This search finds the share of I replaced by Br that gives Ti2I3Cl3 (Pm) a volume per atom of 28.4 Å³, within 0.2 Å³. Each run is a PBE+D3(BJ) calculation in GPAW 26.7.0. Calculations are available only at 0, 33.3, 66.7 and 100 %.

A first calculation at 0 % returns 29.4 Å³.

Starting from an end of the range gave a value that was too high. All remaining settings lie on one side, and 66.7 % is next. The result is 26.9 Å³.

The linear estimate from the last two runs is about 27 %. The closest setting available is 33.3 %, which gives 28.5 Å³.

That result meets the target of 28.4 Å³ within the tolerance. The search stops after three runs.